The target was a density of 3.447 g/cm³, within 0.070 g/cm³, for GeSe2 (Ibam), to be reached by choosing the share of Se replaced by S. The calculations were done with PBE+D3(BJ) in CP2K. No runs were possible at settings other than 0, 25, 50, 75 and 100 %.

The search began at 0 %, which gave 4.481 g/cm³. The value from the first run, made at the edge of the available settings, was too high. This left settings on one side only. 25 % came next and gave 4.133 g/cm³.

From the last two runs, a linear estimate placed the target near 74 %. The closest setting that could be used was 75 %, where the value was 3.409 g/cm³. Since this lay within the tolerance, the search was complete.